**Search among crystals that contain nitrogen for a chosen band gap**

Which of 12 crystals that contain nitrogen has a band gap of 0.734 eV, within 0.070 eV? The band gap is calculated for one candidate at a time with WC in ABINIT 10.8.3. The crystal structures had been relaxed with PBEsol before these calculations.

The mean atomic mass of each candidate is already known and listed below.

| candidate | mean atomic mass (u) |
|---|---|
| YSc2InN4 (P2/m) | 43.71 |
| Zr2HfN3 (P-6m2) | 67.16 |
| TaW2Mo3N6 (P3m1) | 76.71 |
| B3PC6N2 (P1) | 13.62 |
| CrMoCN (P3m1) | 43.49 |
| ScAlN2 (R-3m) | 24.99 |
| Nb2CN (P3m1) | 52.96 |
| HfSi5N8 (R-3m) | 30.78 |
| Mg3H3N (Pm-3m) | 12.85 |
| Ge2SiN4 (spinel) | 32.77 |
| Y2ScGaN4 (P4mm) | 43.56 |
| YScAlN3 (P3m1) | 33.81 |

Within crystals that contain nitrogen, the band gap is mostly smaller where the mean atomic mass is higher. Earlier results show this trend. It guides which candidate comes next.

The first candidate is Zr2HfN3. Its band gap comes out at 0.000 eV.

Below the target. The search turns to YSc2InN4, whose mean atomic mass is 43.71 u, a lower value. Its result is 0.721 eV.

That is close enough to 0.734 eV. This crystal is the one looked for.